# A target band gap among crystals that contain hafnium

This search asks which of 13 crystals that contain hafnium reaches a band gap of 2.816 eV, within 0.100 eV. We use PW91 in FLEUR MaX-R8.1 and calculate one candidate at a time. Keep in mind that a different method, PBEsol, was used to relax the crystal structures before these calculations were done.

We do not need to calculate the mean atomic mass, because it is already known for all candidates, and the table lists it.

```
candidate           mean atomic mass (u)
HfTiO4 (P4/mmm)                     48.4
Sr2HfTiO6 (I4/m)                    49.8
Hf2Ge (I4/mcm)                     143.2
HfTaNb2C4 (I-4m2)                   74.2
Hf2TiNbN4 (Pmmm)                    69.2
HfGeO4 (P-4m2)                      52.5
HfSnO4 (Cmmm)                       60.2
HfN (NiAs type)                     96.2
HfC (zinc blende)                   95.3
HfO2 (Pca2_1)                       70.2
HfNi2Si2 (I4/mmm)                   70.4
HfCo6Ge6 (P6/mmm)                   74.5
HfAl2PbO6 (P4/mmm)                  53.6
```

To choose among the candidates, we relied on a trend seen in earlier results for crystals that contain hafnium: a higher mean atomic mass mostly goes with a smaller band gap.

The calculation for HfN, the first candidate, gives 0.000 eV. The result is below the target. Following the rule of thumb, we turn to a lower mean atomic mass and try Sr2HfTiO6 (49.8 u), which gives 2.797 eV. With this result the crystal meets the requirement, and the search stops.